# A search over the share of F replaced by Cl for a target refractive index of Cs2PtF6 (Fm-3m)

I ask at which share of F replaced by Cl the refractive index of Cs2PtF6 (Fm-3m) reaches 1.58, within 0.01, and answer this with PBEsol calculations in the unnamed code. Calculations were feasible at 0, 16.7, 50, 83.3 and 100 % and at no other setting.

The initial run at 83.3 % gives a value of 1.75.

Since the result is too high and one run does not indicate the direction, I add a run at 16.7 %, which gives 1.58.

The result agrees with 1.58 within the tolerance, which concluded the search. In total I made two runs.